## Searching silicon-doped crystals that contain nitrogen for a wanted substitution energy

I looked for a crystal among 12 silicon-doped crystals that contain nitrogen whose substitution energy is 2.18 eV, allowing 0.20 eV either way, using PET-OMAD-S in UPET 0.3.1 on one candidate at a time.

I list the change in volume per atom of each candidate here, as known from earlier calculations.

\begin{tabular}{lrrr}
\hline
candidate & crystal structure & defect & change in volume (\%) \\
\hline
GaAlN2 & P3m1 & Si-doped, cell of 36 atoms & -1.22 \\
TiW3C2N2 & P3m1 & Si-doped, cell of 32 atoms & 3.14 \\
Al3Ga2InN6 & Cm & Si-doped, cell of 24 atoms & -1.85 \\
AlB4PN4 & R3m & Si-doped, cell of 40 atoms & 2.52 \\
Al2PN & R3m & Si-doped, cell of 28 atoms & -0.14 \\
Hf2Ti2CN3 & P4/mmm & Si-doped, cell of 32 atoms & 3.50 \\
Ga2InN3 & I-4m2 & Si-doped, +2\% biaxial strain in the (001) plane, cell of 30 atoms & -0.87 \\
AlGa4P2N3 & R3m & Si-doped, cell of 30 atoms & 4.73 \\
Zr8C3N5 & Cm & Si-doped, cell of 48 atoms & 2.09 \\
Al2Ga4P5N & C2 & Si-doped, cell of 36 atoms & -0.55 \\
Sc3Ga2InN6 & Cm & Si-doped, cell of 24 atoms & -1.83 \\
ScAlN2 & R-3m & Si-doped, cell of 28 atoms & -1.10 \\
\hline
\end{tabular}

For silicon-doped crystals that contain nitrogen, earlier results suggest that the substitution energy is mostly higher when the change in volume per atom is larger. I pick the next candidate with this in mind.

1. The first candidate is Si-doped GaAlN2, and its substitution energy comes out as -1.33 eV.
2. The value falls short, so the next candidate is Si-doped AlB4PN4, with the larger change in volume per atom of 2.52 %. I get 3.37 eV.
3. The last two results define a straight line that reaches the target at a change in volume per atom of about 1.57 %. Of the candidates not yet calculated, Si-doped Zr8C3N5 (2.09 %) is closest, and its result is 3.12 eV.
4. Drawing a straight line through the two most recent results, the target corresponds to a change in volume per atom of roughly 0.47 %. Of the candidates left, Si-doped Al2PN (-0.14 %) is nearest, and its result is 2.11 eV.

This crystal meets the target within the tolerance, and I stopped after four runs.